**Searching among crystals that contain silicon for a given elastic constant C11**

Calculations with SevenNet-l3i5 in SevenNet are used to find which of 9 crystals that contain silicon has an elastic constant C11 of 113.43 GPa, within 7.00 GPa. They are made for one candidate at a time.

We begin from the mean nearest-neighbour distance of the candidates, available from earlier calculations and listed below.

| candidate | mean nearest-neighbour distance (Å) |
|---|---|
| NbSiC2 (P3m1) | 1.951 |
| HfSi4C5 (I-4) | 1.913 |
| Zr10AlSi6Sn (P-31m) | 2.782 |
| NbMoSi3C5 (P3m1) | 1.941 |
| VNi2Si (Heusler) | 2.469 |
| CdSiAs2 (I-42d) | 2.465 |
| HfNbSiC (R3m) | 2.355 |
| NbWSi3C5 (P3m1) | 1.934 |
| SiGe3 (P-4m2) | 2.441 |

Earlier results for crystals that contain silicon show that those with a larger mean nearest-neighbour distance mostly have a lower elastic constant C11. This guides the choice of the next candidate.

The search starts with CdSiAs2. Its elastic constant C11 is 77.81 GPa. The value falls short, so we pick HfNbSiC, whose mean nearest-neighbour distance is smaller at 2.355 Å. It yields 279.08 GPa. The two latest results, taken on a straight line, point to a mean nearest-neighbour distance of roughly 2.446 Å. We choose SiGe3, whose mean nearest-neighbour distance of 2.441 Å is the nearest remaining, and obtain 121.09 GPa. The search therefore finishes without finding the crystal it was meant to find. From the values obtained and the rule behind the choice of candidates, one expects that crystal to have a mean nearest-neighbour distance in the range from 2.441 Å to 2.465 Å. The candidates still untried all lie outside this range. The closest value seen so far is 121.09 GPa, obtained for SiGe3.